The question addressed here is which biaxial strain in the (010) plane yields a volume per atom of 27.2 Å³ for PtMo3Te8 (Pmm2), within 0.1 Å³. It is answered by rVV10 calculations in the unnamed plane-wave code. Only the settings -0.75, 0, +0.75 and +1.5 % could be sampled in the runs.

A first run at 0 % gives 26.9 Å³.

The last value was found to be too low. This points to the side of +0.75 %, because stretching a crystal usually gives it more volume, and a value of 27.1 Å³ was obtained with that setting. Since the deviation from 27.2 Å³ is within the tolerance, this setting was accepted and the search was terminated after two runs.